We searched 12 crystals of space group P4/mmm that contain nitrogen for one with a shear modulus of 125 GPa, within 3 GPa, calculating the shear modulus of each candidate in turn with MACE-MPA-0 in MACE 0.3.16.

Before the search began, we collected the formation energy of each candidate from earlier calculations, as shown in the table.

| candidate | formation energy (eV/atom) |
|---|---|
| ZrSiN2 | −0.5169 |
| Fe2Mo2N | −0.0170 |
| HfNbCN | −1.2027 |
| DyYN2 | −1.7561 |
| Zn2Co6BN | −0.0569 |
| NbCr3N4 | −0.5315 |
| Cr6IrRuN2 | −0.2604 |
| LuInN2 | −0.8388 |
| Fe4Co4CN | 0.0735 |
| Ni8CN | 0.1050 |
| Mn6Hg2CN | −0.0194 |
| ZrHf5N6 | −1.8039 |

The choice of the next candidate followed earlier results for crystals of space group P4/mmm that contain nitrogen, in which a higher formation energy was mostly accompanied by a lower shear modulus.

The calculation for the first candidate, Fe4Co4CN, gave 100 GPa. The result was below the target, and we moved to a lower formation energy with NbCr3N4 (−0.5315 eV/atom), which gave 53 GPa. Against expectation from the rule of thumb, the value for NbCr3N4 moved away from the target, so other factors besides formation energy played a part. The search was continued. Because the last result was too low, ZrHf5N6, with a lower formation energy of −1.8039 eV/atom, was calculated next and gave 127 GPa. That result matched 125 GPa within the tolerance, so the search stopped after three runs.